Pressure needed to reach a target width of the top valence band for GaN (zinc blende)

For GaN (zinc blende), runs with r2SCAN in the unnamed code search for the pressure that brings the width of the top valence band to 3.95 eV, within 0.01 eV. Runs are possible only at -2, -1, 0, 0.3, 0.7, 1.5, 3, 5, 7.5 and 10 GPa.

With -1 GPa as the starting point, the value is 3.70 eV. With the value below target and no direction yet known, a run at 3 GPa follows and yields 3.80 eV.

A straight line through the last two runs reaches the target at about 9.00 GPa. The nearest available setting, 10 GPa, gives 3.96 eV. This falls within the tolerance, so the search for 3.95 eV ends with three runs.